Which biaxial strain in the (001) plane gives KF (rock salt) a band gap of 9.195 eV, within 0.010 eV? Each run is a PBE0@PBE calculation in GPAW. The calculations used structures previously relaxed with PBEsol. Calculations can be done at -1, 0, +1 and +2 % only.

The first run, at -1 %, gives 9.247 eV. With the first run at one end of the range and its value too high, there is only one direction left to search. +1 % comes next and yields 9.099 eV. Drawing a straight line through the last two results gives about -0.3 %. 0 % is the nearest setting and yields 9.202 eV. That lies close enough to the target of 9.195 eV, and the search stops here after three runs.